### SiGeN2O (Cm): determination of the strain along [010] under uniaxial stress required for a specified density

This memo sets out a search for the strain along [010] under uniaxial stress giving SiGeN2O (Cm) a density of 3.586 g/cm³ within 0.006 g/cm³, using PBE calculations in GPAW 26.7.0. The settings that can be calculated are -3, -1.5, 0, +1.5 and +3 %. Values in between cannot be run.

Starting at 0 %, the value obtained is 3.640 g/cm³. Because stretching a crystal usually lowers its density, a value that is too high points towards +3 %. That setting is run next and yields 3.585 g/cm³. The result is within tolerance of the target of 3.586 g/cm³, and the search closes here. An interpolation between the results places an exact 3.586 g/cm³ at about +2.95 %.